## The lattice parameter b of BiSbTeSe2 (P2/m) as a function of share of Se replaced by S

We searched for the share of Se replaced by S that brings the lattice parameter b of BiSbTeSe2 (P2/m) to 4.15 Å within 0.01 Å, calculating each setting with LDA in CP2K 2026.2. The available runs are restricted to 0, 25, 50, 75 and 100 %, and intermediate settings were not computed.

Starting at 100 %, we obtain 4.06 Å. With the first run at an extreme setting giving too low a value, there was only one way to go, and 75 % was run next, giving 4.09 Å. A linear estimate from the last two runs points to about 25 %. We used 25 %, as near to this as possible, and found 4.13 Å. The change was in the right direction but too small, and the next run, at 0 %, goes further. It gives 4.15 Å. The result falls within the tolerance, so no further runs are needed. In total the search took four runs.